A wanted band gap among crystals of space group I-4m2

I look for a band gap of 5.51 eV, within 0.20 eV, among 12 crystals of space group I-4m2. Each candidate is calculated separately with LAK in VASP. I relaxed all crystal structures with PBEsol before these calculations. Known mean atomic mass for all candidates:

| candidate | mean atomic mass (u) |
|---|---|
| Al2InP3 | 43.62 |
| LaTaO4 | 63.98 |
| Al2InBi3 | 132.62 |
| ZrHfSi2O8 | 37.82 |
| CeGa3Pt | 108.87 |
| InGeBiSe4 | 101.76 |
| Al2InAs3 | 65.59 |
| Hf2TiSiO8 | 46.74 |
| CrWCN | 65.46 |
| Al3SbAs2 | 58.76 |
| Al2InSb3 | 89.01 |
| Zn2HgSe2S | 86.89 |

Previous results for crystals of space group I-4m2 link mean atomic mass and band gap. Those with a higher mean atomic mass mostly have a smaller band gap, and I choose on that basis.

The first calculation, for CeGa3Pt, gives 0.00 eV. Too low a result was obtained, and the next candidate, ZrHfSi2O8, was picked for its lower mean atomic mass of 37.82 u. Its result is 5.52 eV. So this is the one, and I stop here.